## Target volume per atom of AgBiSe2 (R-3m) reached through the strain along [0001] under uniaxial stress

At which strain along [0001] under uniaxial stress does the volume per atom of AgBiSe2 (R-3m) come to 25.530 Å³, within 0.020 Å³? This is determined with PBE in CP2K. Calculations are available for -1.5, 0, +1.5 and +3 % only.

The first calculation, at +1.5 %, results in 25.673 Å³.

It is known that stretching a crystal usually gives it more volume. As the current value is too high, -1.5 % is run next and gives 25.395 Å³.

A linear estimate from the last two runs places the target at about 0.0 %, so the nearest available setting, 0 %, is used. It gives 25.533 Å³.

This result lies within the tolerance, so no further runs are made.